### Selecting from films with (0001) faces that contain cobalt by net spin moment per atom

The question is which of 9 films with (0001) faces that contain cobalt has a net spin moment per atom of 1.62 μB within 0.07 μB. To answer it, we calculate the net spin moment per atom with PBE in VASP, taking the candidates one by one.

Earlier calculations provide the mean nearest-neighbour distance for each of the candidates, and we collect these values in the table that follows.

\begin{tabular}{lrrr}
\hline
candidate & crystal structure & film & mean nearest-neighbour distance (Å) \\
\hline
Co(0001) & P6\_3/mmc & 10.1 Å & 2.44 \\
Fe4Co(0001) & R-3m & 4.1 Å & 2.30 \\
Al3Co2(0001) & – & 12 Å, Co at the surface & 2.49 \\
Co2Rh(0001) & – & 12 Å, Rh at the surface & 2.47 \\
FeCoPt(0001) & – & 12 Å, Pt at the surface & 2.50 \\
Fe3Co2(0001) & R-3m & 8.2 Å & 2.36 \\
TiCoO3(0001) & R-3 & 14.0 Å & 1.91 \\
CoCu2(0001) & P-3m1 & 12.7 Å & 2.52 \\
Co5Ni2(0001) & – & 14 Å, Ni at the surface & 2.46 \\
\hline
\end{tabular}

For films with (0001) faces that contain cobalt, earlier results suggest that the mean nearest-neighbour distance and the net spin moment per atom tend to move in opposite directions: a larger mean nearest-neighbour distance mostly comes with a smaller net spin moment per atom. This helps us choose among the candidates. For the first candidate, Al3Co2(0001), the net spin moment per atom comes to 0.45 μB. As the last result is too low, we pick Fe3Co2(0001), whose mean nearest-neighbour distance of 2.36 Å is smaller, and find 2.29 μB. By a linear estimate from the last two results, the target should lie at a mean nearest-neighbour distance of about 2.41 Å. The candidate left that comes nearest is Co(0001), with 2.44 Å, and its result is 1.64 μB. The result lies close enough to the target of 1.62 μB, and this crystal is therefore the one sought.